We sought, among 12 crystals that contain carbon, a crystal with a Young's modulus of 264 GPa to within 10 GPa. Candidates were calculated one after another with PET-OMat-S using UPET. The formation energy of each candidate, known from earlier calculations, is listed in the following table.

\begin{tabular}{lrr}
\hline
candidate & structure & formation energy (eV/atom) \\
\hline
Ti2VCN2 & Immm & -1.2805 \\
NbW2C3 & P6\_3/mmc & -0.0504 \\
RbAgC2N2 & R-3 & -0.1012 \\
Hf5PCN3 & Cm & -1.3863 \\
Si3Ge2SnC2 & Cmm2 & 0.3805 \\
TiCrAlC & P-3m1 & -0.4577 \\
AlW3C2 & P6\_3/mmc & 0.0718 \\
Hf3NbC4 & R-3m & -0.9047 \\
HfTaWC3 & I4mm & -0.4729 \\
Ti7C2N5 & C2/m & -1.5494 \\
ZrTi6C2N5 & Cm & -1.5289 \\
Ti4CN3 & Pm-3m & -1.5756 \\
\hline
\end{tabular}

The choice of candidates was guided by earlier results for crystals that contain carbon, in which a higher formation energy mostly goes with a lower Young's modulus.

The first candidate, Si3Ge2SnC2, gives a Young's modulus of 107 GPa. As the result falls short of the target, we turned to a crystal with a lower formation energy, namely TiCrAlC (−0.4577 eV/atom), which yields 260 GPa. This agrees with the target of 264 GPa within the tolerance, so this crystal is the one sought, identified after two runs.